Task: set the biaxial strain in the (001) plane so that the minimum direct gap of Ca3PCl3 (Pm-3m) is 1.383 eV, within 0.010 eV. Method: LDA. Program: GPAW 26.7.0. These calculations start from structures relaxed with another method, PBEsol. Only the settings -3, -1.5, 0, +1.5 and +3 % can be computed.

Start at 0 %. The run gives 1.573 eV. This is too high. The direction is not yet known, so a second run is made at -3 %. It gives 1.384 eV. The result is close enough to the target. No further run is needed.